Search over biaxial strain in the (0001) plane for the target band gap of TiSnPb2O6 (R3m)

The question is which biaxial strain in the (0001) plane gives TiSnPb2O6 (R3m) a band gap of 2.65 eV, within 0.01 eV. It was answered by calculations with PBE in VASP. Calculations are available only at the following settings: -2, -1, 0, +1 and +2 %.

Starting from +1 %, the first result is 2.48 eV. The value is below the target. With only one point the direction is not yet known, so we tried +2 % next and got 2.37 eV. From the last two runs, a linear estimate places the target at about -0.5 %. At -1 %, the closest available setting, the result is 2.61 eV. The direction was right, but the step fell short. The next run, at -2 %, gives 2.65 eV. The search is finished: the result lies within the tolerance, reached in four runs.

The following table gathers the runs described above, listed in the sequence in which they were made.

| strain (%) | band gap (eV) |
|---|---|
| 1 | 2.48 |
| 2 | 2.37 |
| -1 | 2.61 |
| -2 | 2.65 |